Screening sheets that contain zirconium for a given ionisation energy

I went looking among 12 sheets that contain zirconium for one with an ionisation energy of 5.126 eV (tolerance 0.100 eV), running VASP 6.6.1 with PBEsol on one candidate after another. Here is the mean nearest-neighbour distance for each candidate, taken from earlier calculations:

```
candidate	mean nearest-neighbour distance (Å)
Zr2HfSnO8	2.09
ZrHfP2Cl2	2.55
ZrHf2Se4S2	2.58
ZrHfSnSe5S	2.61
ZrSnO4	2.10
ZrPtSe2S2	2.45
ZrSn3Se8	2.70
ZrHfSnS6	2.51
Zr4Se7S	2.62
ZrHfSnSeS5	2.53
ZrTeSe	2.74
ZrTiSn2Se8	2.60
```

Among sheets that contain zirconium, a larger mean nearest-neighbour distance has mostly gone with a lower ionisation energy in earlier results. I let that steer which candidate to try. First up was Zr2HfSnO8, at 7.996 eV. The result exceeded the target, and a candidate with a larger mean nearest-neighbour distance was chosen, ZrTeSe at 2.74 Å. This gave 5.069 eV. So this is the crystal I was looking for, and I stopped after two runs.